**Finding the biaxial strain in the (0001) plane that gives GaInAsP (P3m1) a target density**

Here we search for the biaxial strain in the (0001) plane that brings the density of GaInAsP (P3m1) to 5.174 g/cm³ within 0.020 g/cm³, using LDA in GPAW 26.7.0. Only -2.4, -1.2, 0, +1.2 and +2.4 % can be chosen as settings for a run.

Our first calculation is at 0 %. It gives 5.133 g/cm³. So far the result is too low. We know that stretching a crystal usually lowers its density, and this tells us which side to move to. The next setting is -2.4 %, and it gives 5.321 g/cm³. Since the results at -2.4 % and 0 % are on opposite sides of the target, the next run is at -1.2 %, in between. It gives 5.226 g/cm³. Here the search ends without a match. The results for -1.2 % and 0 % lie on either side of 5.174 g/cm³, and both are outside the tolerance. The better of the two is 0 %, at 5.133 g/cm³. Linear interpolation puts the target at about -0.5 %.